The aim is to find which of 12 crystals of three elements has a transverse speed of sound of 2.9 km/s, within 0.1 km/s. The transverse speed of sound is calculated with MACE-MPA-0 in MACE, one candidate at a time.

Earlier calculations give the volume per atom of each candidate, as listed in the following table.

```
candidate         volume per atom (Å³)
SiSnC2 (P-4m2)                  13.290
MgNi5Te6 (P-31m)                19.896
TaVCo6 (Cmme)                   11.762
Ta8B3C (P422)                   13.590
Y3InN (Pm-3m)                   22.631
KLuTe2 (R-3m)                   34.940
SrTiO2 (R3m)                    16.750
CrMoN (P4/nmm)                  10.839
Mg2Zn5O7 (R3m)                  12.365
ZnIrAs2 (R3m)                   22.273
SrHfZn2 (P4/mmm)                22.837
NiPd3Ge4 (Pm)                   15.802
```

For crystals of three elements, earlier results show a general trend: where the volume per atom is larger, the transverse speed of sound is mostly lower. This trend guides the choice.

Starting with ZnIrAs2, the search obtains a transverse speed of sound of 1.0 km/s. The result lies below the target, so the search turns to CrMoN, whose volume per atom of 10.839 Å³ is smaller. Its calculated value is 3.3 km/s. Drawing a straight line through the two most recent results points to a volume per atom near 12.828 Å³. Among the crystals left, SiSnC2, at 13.290 Å³, is nearest, and its result is 4.0 km/s. With SiSnC2, the result moves away from the target rather than toward it. The volume per atom is evidently not all that counts, and further candidates are needed. Because the last result is too high, the search moves to a crystal with a larger volume per atom, namely SrTiO2 (16.750 Å³). The result is 2.7 km/s. A straight line fitted to the previous two results reaches the target at a volume per atom of about 16.218 Å³. Of those not yet calculated, NiPd3Ge4 (15.802 Å³) comes nearest and yields 2.2 km/s. The value for NiPd3Ge4 runs against the expected trend and lies further from the target. Other factors besides the volume per atom play a part, and the search continues. Because the last result is too low, the search moves to a crystal with a smaller volume per atom, namely Ta8B3C (13.590 Å³). The result is 2.8 km/s. Since this result is within the tolerance of the target value, the search among the candidates is complete.